## A target Young's modulus among crystals of space group Cm

The task is to find, among 12 crystals of space group Cm, one with a Young's modulus of 65 GPa, give or take 1 GPa. Each candidate is calculated in turn with PBE+D3(BJ) in the unnamed code.

Each candidate's volume per atom is already known from past calculations. The table gathers them in one place.

```
candidate      volume per atom (Å³)
In6Te2Se3S                    30.89
Mo3Se2S4                      18.01
In4TeSe2S                     30.08
In3TeSeS                      30.69
In6Te2SeS3                    29.75
HfSeS                         23.10
Al2GaInTeSe3                  27.10
AlGa2Tl3TeSe5                 28.36
ZrHf2Se5S                     23.92
ZrHf2TeSeS4                   23.94
In2SbBr                       32.89
Sn4Se5S3                      24.51
```

Past calculations on crystals of space group Cm point to a trend. A larger volume per atom mostly comes with a lower Young's modulus. This guides the choice of candidates.

The first calculation is for In2SbBr. It yields 21 GPa. This is below the target. A candidate with a smaller volume per atom should help, and Sn4Se5S3 has one, at 24.51 Å³. Its result is 52 GPa. The result is too low. The next pick is HfSeS, with a smaller volume per atom of 23.10 Å³. It returns 65 GPa. It lies within the tolerance, so this is the crystal that was sought. The search took three runs.